**Tuning the lattice parameter a of TiAl6Ru3 (Amm2) through the pressure**

Calculations with PBEsol in the unnamed plane-wave code locate the pressure at which the lattice parameter a of TiAl6Ru3 (Amm2) comes to 4.31 Å, accepting a deviation of 0.01 Å. We compute this quantity only at 0, 5, 10 and 20 GPa.

The search begins at 0 GPa, which yields 4.35 Å. So far the value is too high. The known trend that pressure usually shortens the lattice parameters points toward 10 GPa, and the run there produces 4.28 Å.

From a linear estimate, the target lies at about 5.7 GPa. The nearest setting we can use is 5 GPa, and it yields 4.31 Å. This result lies within the tolerance, and the search ends.

For reference, the table below gives each run in chronological order.

| pressure (GPa) | a (Å) |
|---|---|
| 0 | 4.35 |
| 10 | 4.28 |
| 5 | 4.31 |